To identify which of 12 crystals that contain aluminium reaches a mean nearest-neighbour distance of 2.362 Å, within 0.010 Å, the candidates are calculated in turn with PBEsol+D3 in GPAW 26.7.0.

For every candidate, the mean atomic mass is already available, as listed below.

```
candidate            mean atomic mass (u)
AlBiS3 (R3c)                         66.4
Al2Ga4AsP5 (P1)                      46.9
GaAlAs2 (P-4m2)                      61.6
AlN (zinc blende)                    20.5
Li3Al2GaS6 (C2)                      28.1
CaAl2 (cubic Laves)                  31.3
AlAs (zinc blende)                   51.0
Al2Ga4As3P3 (P1)                     54.2
ZnAlAsSe (R3m)                       61.6
GaAlAs2 (Pmn2_1)                     61.6
AlIn2Sb2As (I-4m2)                   95.8
AlGa2P3 (Cc)                         43.2
```

For crystals that contain aluminium, a higher mean atomic mass has mostly been found together with a larger mean nearest-neighbour distance. The next candidate is chosen on this basis.

For GaAlAs2 (Pmn2_1), taken first, the mean nearest-neighbour distance is found to be 2.447 Å. The result exceeds the target, and a candidate with a lower mean atomic mass is therefore chosen, namely Al2Ga4As3P3 (54.2 u). It yields 2.379 Å. From a linear estimate through the last two results, the target corresponds to a mean atomic mass of about 52.4 u. The closest remaining candidate is AlAs, with 51.0 u, which yields 2.449 Å. Contrary to the rule of thumb, AlAs gives a value further from the target, which shows that the mean atomic mass is not the only factor. The search goes on. Since the target has been exceeded, AlGa2P3 is chosen for its lower mean atomic mass of 43.2 u, and it gives 2.356 Å. This crystal is therefore the one sought, and the search is ended.